To find the share of Sb replaced by Si at which TaNb5Sb6 (Cm) has a lattice parameter b of 3.5959 Å (within 0.0040 Å), I ran LDA calculations in VASP 6.6.1. Runs are restricted to the following settings: 0, 5.56, 8.33 and 16.67 %.

I started at 5.56 %, which gives 3.6684 Å.
That is too high, and one run does not show which way to go, so the second run is at 0 %. It gives 3.6740 Å.
The last step went the wrong way, so the next run is at 16.67 %, on the other side. It gives 3.5956 Å.
With this result inside the tolerance, the search is complete after three runs.
Between the calculated points, 3.5959 Å would be hit at about 16.62 %.

The runs from the description above, listed in the order they were done:

```
share replaced (%)   b (Å)
5.56                3.6684
0                   3.6740
16.67               3.5956
```